Which of 16 crystals of space group C2/m that contain chlorine has a formation energy of -1.7819 eV/atom, within 0.0500 eV/atom? The formation energy is calculated with PBE+D3(BJ) in Quantum ESPRESSO, one candidate at a time. The table below lists each candidate with its mean atomic mass, which is known in advance.

```
candidate  mean atomic mass (u)
AuBiCl4                      91
Mg2CdCl6                     42
CaCdCl4                      49
CaMg3Cl8                     33
InAgCl4                      61
Mg2ZnCl6                     36
LiBiCl4                      60
CuBiCl4                      69
AgBiCl4                      76
NaBiCl4                      62
CuCl2                        45
CuSbCl4                      55
CuAsCl4                      47
AlCl3                        33
MgZnCl4                      39
Cd2HgCl6                     71
```

For crystals of space group C2/m that contain chlorine, previous results suggest a simple guide: where the mean atomic mass is higher, the formation energy is mostly higher as well. The candidates are picked with this in mind.

First calculated is MgZnCl4, and the result is -1.6191 eV/atom. Because this is too high, we try CaMg3Cl8, which has a lower mean atomic mass (33 u), and obtain -2.1290 eV/atom. Joining the last two results by a straight line, the target falls at a mean atomic mass of roughly 37 u. Among those left, Mg2ZnCl6 with 36 u is nearest, and its result is -1.7540 eV/atom. This crystal is the one that was looked for, so the search ends here.